LaNbPb2O6 (Amm2): setting the in-plane stress by biaxial strain in the (001) plane

The question is which biaxial strain in the (001) plane brings the in-plane stress of LaNbPb2O6 (Amm2) to 0.8 GPa, within 0.2 GPa. Calculations with PBE in VASP answer it. The set of possible settings is limited to -1.5, -0.75, +0.75 and +1.5 %.

The search starts at -1.5 %. The result is -1.8 GPa.

The value so far is too low. It is known that more stretching needs more tensile stress. This points to +0.75 %. The run there gave 0.8 GPa.

This is within the tolerance. The search ends.